### Finding a crystal with a chosen band gap among crystals of four elements

Which of these 11 crystals of four elements has a band gap of 3.0 eV, within 0.1 eV? I calculate the band gap one candidate at a time, with r2SCAN0 in VASP. All structures had been relaxed with PBEsol first. The mean atomic mass is known in advance for all candidates:

| candidate | structure | mean atomic mass (u) |
|---|---|---|
| NaLaTi2O6 | P4/mmm | 35.36 |
| AgHgTeI | Pmma | 140.74 |
| YScGaN3 | Imm2 | 40.93 |
| BaSrHf2O6 | R3m | 67.79 |
| ZrHf2TiO8 | Pm | 52.01 |
| SrHf2SnO6 | P4/mmm | 65.93 |
| LaScAl2O6 | R32 | 33.38 |
| Na2ZnSnO4 | C2/m | 36.76 |
| Cd2HgTe2S | P3m1 | 118.78 |
| LaScSi2O7 | C2 | 32.00 |
| MgAlInO4 | R3m | 32.87 |

Among crystals of four elements, a higher mean atomic mass has mostly gone with a smaller band gap in earlier results. This guides my choice.

I start with MgAlInO4. Its band gap comes out at 5.5 eV. That is above the target. Next is BaSrHf2O6, with a higher mean atomic mass of 67.79 u. Result: 6.4 eV. Against expectation, BaSrHf2O6 ends up further from the target. Other things besides the mean atomic mass matter. I carry on. We are too high, which points to a crystal with a higher mean atomic mass. With 140.74 u, AgHgTeI fits, and it gives 3.0 eV. So this is the one, and I stop here.